Memo: effective electron mass requirement and candidate selection among crystals that contain oxygen

Question: which of 13 crystals that contain oxygen has an effective electron mass of 0.565 mₑ, within 0.060 mₑ? The effective electron mass is calculated for one candidate at a time with PBE in VASP 6.6.1.

Below are the candidates with their band gap, obtained in earlier calculations.

| candidate | structure | band gap (eV) |
|---|---|---|
| ZnAgP2HO7 | P-1 | 2.604 |
| TiO2 | P6_222 | 3.327 |
| LaAlSnPbO6 | F-43m | 3.194 |
| NaLaTi2O6 | Amm2 | 2.111 |
| TiWBi2O8 | C2 | 2.139 |
| SiGe3O8 | C2/m | 1.887 |
| K2Sn2O3 | R-3m | 1.233 |
| ScHf2TaO8 | I-4 | 3.695 |
| ScTaGe2O8 | I-4 | 3.393 |
| LaYTa2O8 | P2 | 3.946 |
| Ag2O3 | Fdd2 | 0.367 |
| CdSnO2 | P2_1/m | 0.596 |
| LaScO3 | P6_3/mmc | 3.237 |

Within crystals that contain oxygen, the band gap and the effective electron mass have tended to rise together: those with a larger band gap mostly have a larger effective electron mass. This informs the choice. A first calculation for LaAlSnPbO6 returns 0.383 mₑ. Too low. Moving to a larger band gap, the next candidate is ScHf2TaO8 (3.695 eV), which gives 1.786 mₑ. From the last two results, a linear estimate calls for a band gap of roughly 3.259 eV. Next is LaScO3, with 3.237 eV, returning 1.019 mₑ. Search status: closed without a match. Based on the results so far and the rule guiding the search, the wanted crystal should have a band gap between 3.194 eV and 3.237 eV. None of the untried candidates falls in that range. The closest result was that of LaAlSnPbO6, at 0.383 mₑ.